# Which pressure brings the lattice parameter a of Se (C2/m) to a set value?

You vary the pressure for Se (C2/m) until its lattice parameter a comes to 6.815 Å within 0.005 Å. The calculations run in CP2K 2026.2 with PBE+D3. For this task, you pick your runs from 0, 0.5, 1 and 2 GPa and from nothing else.

At 1 GPa, the first calculation yields 6.788 Å.
So far the result is too low. We know that pressure usually shortens the lattice parameters. This tells us which side to search, and the next run uses 0 GPa, which gives 6.845 Å.
From a linear estimate, the target lies at about 0.53 GPa. You run the nearest setting, 0.5 GPa, which gives 6.818 Å.
This lies within the tolerance, so the search stops.